Finding the biaxial strain in the (001) plane that gives Al4AsP3 (I-42m) a chosen strain normal to the plane

At what biaxial strain in the (001) plane does the strain normal to the plane of Al4AsP3 (I-42m) come to 0.991 %, within 0.100 %? Calculations with rSCAN in GPAW answer this. The available settings are limited to -1, -0.5, +0.5 and +1 %.

Starting at +0.5 %, the result is -0.487 %.

Our current value is too low, and a crystal that is stretched in a plane usually gets thinner across it. The search therefore moves to -0.5 %, which gives 0.482 %.

Drawing a straight line through the last two results, we expect the target near -1.03 %. We take the closest available setting, -1 %, and get 0.959 %.

The result is close enough to the target, so we are done after three runs.